Which of 11 films with (110) faces has an ionisation energy of 8.06 eV, within 0.10 eV? The ionisation energy is calculated with PBEsol in Quantum ESPRESSO, one candidate at a time.

From previous calculations, the band gaps of the candidates are:

```
candidate       crystal structure                    film  band gap (eV)
Pb3TeSe2(110)              I4/mmm                   9.3 Å          0.537
TiO2(110)                I4_1/amd                   5.3 Å          2.884
CsF(110)                rock salt                  12.6 Å          4.489
Mg2As2O7(110)                C2/m                  10.2 Å          3.373
Al5P3N2(110)                    –  10 Å, N at the surface          0.236
Mg2ZnBeO4(110)                  –  8 Å, Be at the surface          2.595
Cs2NiO2(110)               I4/mmm                  12.3 Å          0.953
TaBO4(110)               I4_1/amd                   8.8 Å          3.393
GeS2(110)                   I-42d                   9.8 Å          1.957
Cu5Br2Cl3(110)                  –  9 Å, Br at the surface          1.067
GaAgTe2(110)                I-42d                   4.5 Å          1.819
```

In previous results for films with (110) faces, the ionisation energy is mostly higher when the band gap is larger. That trend guides which candidate to try.

Candidate 1 is TiO2(110). The calculation gives 7.28 eV. Since the value lies below the target, we take TaBO4(110), whose band gap is larger at 3.393 eV. Its result is 8.02 eV. This crystal is the one that was looked for, so the search stops here.